At which thickness of a film with (110) faces does the density of states near the Fermi level of Ca (fcc) come to 1.627 states/eV per atom, within 0.010 states/eV per atom? We determine this with PBEsol in VASP. The available settings are 5.8, 9.6, 13.5 and 17.4 Å, and no others.

At 9.6 Å, the first run yields 1.474 states/eV per atom.

This lies below the target, and a single run does not show which way to go, so we make a second run at 5.8 Å, which gives 1.621 states/eV per atom.

This lies within the tolerance of the target, so the search ends.